# Finding a suitable surface energy among films that contain magnesium

The aim is to find, among 10 films that contain magnesium, a crystal with a surface energy of 1.71 J/m², allowing 0.04 J/m². Calculations with r2SCAN+D3(BJ)-ATM in the unnamed code are done for one candidate after another.

The mean nearest-neighbour distance of every candidate is already known from earlier calculations and is collected below.

```json
[
  {"candidate": "Li2MgZrO4(100)", "crystal structure": "I-4m2", "film": "10.5 Å", "mean nearest-neighbour distance (Å)": 2.0563},
  {"candidate": "MgSnO3(11-20)", "crystal structure": "R-3", "film": "5.3 Å", "mean nearest-neighbour distance (Å)": 1.9928},
  {"candidate": "Mg3Cd2O5(010)", "crystal structure": "Immm", "film": "8.9 Å", "mean nearest-neighbour distance (Å)": 2.1464},
  {"candidate": "Mg4VO5(001)", "crystal structure": "I4/m", "film": "6.4 Å", "mean nearest-neighbour distance (Å)": 2.0836},
  {"candidate": "Mg2ZnCd2S5(100)", "crystal structure": "Imm2", "film": "4.0 Å", "mean nearest-neighbour distance (Å)": 2.3499},
  {"candidate": "Mg4Zn3O7(100)", "crystal structure": "C2/m", "film": "9.5 Å", "mean nearest-neighbour distance (Å)": 2.0269},
  {"candidate": "MgZn2O3(11-20)", "crystal structure": "P3m1", "film": "9.8 Å", "mean nearest-neighbour distance (Å)": 1.9184},
  {"candidate": "MgZnO2(11-20)", "crystal structure": "R-3m", "film": "7.5 Å", "mean nearest-neighbour distance (Å)": 2.0338},
  {"candidate": "Mg3Zn2O5(110)", "crystal structure": "I4/mmm", "film": "6.4 Å", "mean nearest-neighbour distance (Å)": 2.0939},
  {"candidate": "MgGeN2(100)", "crystal structure": "Pna2_1", "film": "13.8 Å", "mean nearest-neighbour distance (Å)": 1.8689}
]
```

For films that contain magnesium, earlier results indicate that the surface energy is mostly lower where the mean nearest-neighbour distance is larger. This relation helps in choosing which candidate to try.

For Mg4Zn3O7(100), the first candidate, the calculated surface energy is 1.64 J/m².

Since the value is too low, we move to a crystal with a smaller mean nearest-neighbour distance, namely MgSnO3(11-20) at 1.9928 Å. Its result is 1.69 J/m².

That crystal meets the target within the tolerance, so the search concludes here, having taken two runs.